We are looking for a crystal among 10 point defects in crystals that contain fluorine whose defect formation energy is 5.9 eV, to within 0.3 eV. Each candidate is calculated with r2SCAN+rVV10 in the unnamed code, one after the other. Earlier calculations already give the maximum shift of a host atom for every candidate. These values are collected here.

| candidate | crystal structure | defect | max. shift of a host atom (Å) |
|---|---|---|---|
| CdPbPF | P4/nmm | Cd-on-Pb antisite, cell of 32 atoms | 0.122 |
| NbFeF6 | Fm-3m | Nb vacancy, cell of 31 atoms | 0.236 |
| KNiF3 | cubic perovskite | K vacancy, cell of 39 atoms | 0.067 |
| PdF5 | C2/c | F vacancy (site 3 of 3), cell of 35 atoms | 0.136 |
| RbMgF3 | cubic perovskite | Mg vacancy, cell of 39 atoms | 0.118 |
| KMgF3 | cubic perovskite | F vacancy, cell of 39 atoms | 0.038 |
| BaAlGeF | P4/nmm | Cu interstitial, cell of 33 atoms | 0.432 |
| Cs2SiF6 | Fm-3m | Cs vacancy, cell of 35 atoms | 0.061 |
| ZrVF6 | Fm-3m | F interstitial, cell of 33 atoms | 0.481 |
| LaOF | R-3m | Cu interstitial, cell of 25 atoms | 0.080 |

Within point defects in crystals that contain fluorine, earlier results link a larger maximum shift of a host atom to a lower defect formation energy in most cases. This relation shapes the choice of candidates.

A first run for the Mg vacancy in RbMgF3 yields 13.9 eV.

Since the value is too high, we picked the Cu interstitial in BaAlGeF, which has a larger maximum shift of a host atom of 0.432 Å. The result is 1.8 eV.

The target lies higher, so we went to a crystal with a smaller maximum shift of a host atom: the Nb vacancy in NbFeF6, at 0.236 Å, which gives 5.9 eV.

That matches the target of 5.9 eV within the tolerance, and the search ends after three runs.